## Which of the sheets that contain indium has the ionisation energy we want?

Which of 14 sheets that contain indium has an ionisation energy of 6.085 eV, within 0.060 eV? Calculations with rev-vdW-DF2 in VASP, one candidate at a time, can find out.

As a starting point, here is the mean nearest-neighbour distance of each candidate from earlier calculations.

```
candidate            form  mean nearest-neighbour distance (Å)
GaIn3Se3S    single layer                               2.5586
InSe             3 layers                               2.6723
Ga3In3Se4S2      2 layers                               2.4971
InB2N3           2 layers                               1.5678
In2SeS           2 layers                               2.5768
GaInS3       single layer                               2.3485
InBr             3 layers                               3.0300
InI              2 layers                               3.2368
In2Te5           2 layers                               2.8406
Al2InTlBr8       2 layers                               2.6244
InS              2 layers                               2.5419
In2SbCl      single layer                               2.8978
MgIn2Se4     single layer                               2.5958
AlIn2Se3         2 layers                               2.5147
```

Guided by earlier results for sheets that contain indium, the search relies on the finding that those with a larger mean nearest-neighbour distance mostly show a lower ionisation energy.

First up is In2SbCl, with a result of 4.800 eV.

To bring the value up, a crystal with a smaller mean nearest-neighbour distance is chosen: GaInS3, at 2.3485 Å. It gives 6.925 eV.

By a linear estimate from the last two results, the target lies near a mean nearest-neighbour distance of 2.5656 Å. The closest remaining candidate is GaIn3Se3S, at 2.5586 Å, which yields 6.196 eV.

Joining the last two results with a straight line points to a mean nearest-neighbour distance of roughly 2.5906 Å. That makes MgIn2Se4, with 2.5958 Å, the next choice. It returns 5.492 eV.

Below the target, then. Next in line is In2SeS, chosen for its smaller mean nearest-neighbour distance of 2.5768 Å, and it gives 6.050 eV.

This crystal fits, and the search ends here.